Adjustment of pressure to reach a set mean nearest-neighbour distance for SrYIr4C4 (F222)

This search determined the pressure at which the mean nearest-neighbour distance of SrYIr4C4 (F222) equalled 2.157 Å within 0.001 Å, using PET-MAD-S 1.6 in UPET. The available settings were limited to 0, 2, 4, 6 and 8 GPa, and no runs were made at other values.

The run at 0 GPa came first and gave 2.161 Å. 2 GPa was tried next and gave 2.156 Å. It had been chosen because the value was too high and because pressure usually brings the atoms closer together. With this value inside the tolerance, the search was complete after two runs.